Target: a lattice parameter c of 3.9123 Å for YGa2 (P6/mmm), within 0.0070 Å. The pressure is varied in PBEsol runs with the unnamed code. We can run at 0, 1, 2 and 4 GPa only.

At 0 GPa, the first run gives 4.0431 Å.

Pressure usually shortens the lattice parameters. With the current value too high, the next setting is 2 GPa, which yields 3.9813 Å.

Drawing a straight line through the last two results puts the target near 4.2 GPa. The closest available setting is 4 GPa, which gives 3.9127 Å.

This meets the target of 3.9123 Å within tolerance, and no further runs are needed.

The runs described above are listed below in the order they were made.

```
pressure (GPa)   c (Å)
0               4.0431
2               3.9813
4               3.9127
```